# The biaxial strain in the (001) plane that gives MgSe (zinc blende) a chosen refractive index at 193 nm

This search looks for the biaxial strain in the (001) plane that brings the refractive index at 193 nm of MgSe (zinc blende) to 2.98. A deviation of up to 0.01 is accepted. All runs use mBJ in VASP. All calculations start from structures that HSE06 had already relaxed. Runs were possible only at the settings -3, -1.5, 0, +1.5 and +3 %.

We begin at -3 %. The result is 3.03.

Since the first setting lies at one end of the range, a result that is too high leaves only one side open. The search moves to 0 %. This run gives 2.91.

By a linear estimate, the target lies at roughly -1.8 %. The run is made at -1.5 %, the nearest available setting. It returns 2.98.

The result falls within the tolerance. In total, the search took three runs.